# Search for the biaxial strain in the (001) plane that gives HfTi2O5 (Cm) the wanted mean nearest-neighbour distance

Calculations with r2SCAN (unnamed code) were used to establish which biaxial strain in the (001) plane brings the mean nearest-neighbour distance of HfTi2O5 (Cm) to 1.946 Å, with a tolerance of 0.003 Å. Only the settings -2.4, -1.2, 0, +1.2 and +2.4 % were accessible in the calculations.

At −1.2 %, the initial value is 1.963 Å. So far the result is too high, and stretching a crystal usually moves its atoms apart. The search therefore moves to −2.4 %, where the value is 1.947 Å. This lies within the tolerance, so the search ends here.